# Finding the strain along [0001] under uniaxial stress that gives MgAl2GeC (P3m1) a desired volume per atom

The question here is at which strain along [0001] under uniaxial stress the volume per atom of MgAl2GeC (P3m1) reaches 15.24 Å³, within 0.02 Å³. Calculations with r2SCAN in GPAW are used to answer it. Calculations are available only at the following settings: -2.4, -1.2, 0, +1.2 and +2.4 %.

We begin at 0 % and obtain 15.46 Å³. With the result too high, we can rely on a simple physical fact: stretching a crystal usually gives it more volume. The setting that this suggests next is −1.2 %, and it gives 15.34 Å³. A linear estimate from the last two points puts the target near −2.2 %, so we run at −2.4 %, the closest setting, and obtain 15.23 Å³. That is close enough to the target of 15.24 Å³, and the search stops.